Target: a volume per atom of 16.46 Å³ for Ba2CuO3 (Immm), within 0.03 Å³. To get there, the biaxial strain in the (001) plane is changed and each run is calculated in VASP with PBEsol. Runs can be done only at -2.4, -1.6, -0.8 and 0 %.

First run at 0 %: 16.56 Å³. Stretching a crystal usually gives it more volume. With the value too high, that points to -1.6 % as the next setting. Result: 16.23 Å³. A straight line through the last two runs reaches the target at about -0.48 %. The nearest available setting is -0.8 %, which gives 16.39 Å³. No setting meets the tolerance. The target of 16.46 Å³ lies between the results of -0.8 % and 0 %, which are neighbours, but neither is close enough. Closest is -0.8 %, at 16.39 Å³. A straight line between the two results reaches the target at about -0.47 %.